**Finding the pressure that gives TaNbO4 (Pmmm) a chosen lattice parameter b**

The question is this. At which pressure does the lattice parameter b of TaNbO4 (Pmmm) reach 6.9538 Å, within 0.0030 Å? We answer it with calculations using MACE-MPA-0 in MACE 0.3.16. Runs can only be made at 0, 3, 6 and 9 GPa.

The search begins at 3 GPa, and this run gives 6.9754 Å. Here the result is too high. Since pressure usually shortens the lattice parameters, we can tell where to look rather than guess. The next run uses 9 GPa, and it yields 6.9311 Å.

Drawing a straight line through the last two results, we expect the target near 5.9 GPa. We run at 6 GPa, the closest setting available, and obtain 6.9524 Å. That is close enough to 6.9538 Å, and we can stop here.